## Finding the thickness of a film with (001) faces at which ScC (rock salt) has the desired density of states near the Fermi level

At what thickness of a film with (001) faces does the density of states near the Fermi level of ScC (rock salt) reach 1.227 states/eV per atom, within 0.020 states/eV per atom? This is determined by calculations with PBEsol in Quantum ESPRESSO. The runs are restricted to the settings 4.6, 9.3, 13.9 and 18.5 Å. Intermediate values cannot be computed.

The initial run at 18.5 Å gives a value of 0.735 states/eV per atom. Since the first run was made at an extreme setting and returned a value that was too low, the search can continue in one direction only. The next run used 13.9 Å and gave 0.754 states/eV per atom. The last step did not go far enough. Continuing to 9.3 Å gives 0.766 states/eV per atom. The change was in the right direction but too small. A run further on, at 4.6 Å, gives 1.223 states/eV per atom. This meets the target: at 4.6 Å, the value is 1.223 states/eV per atom. In all, four runs were made.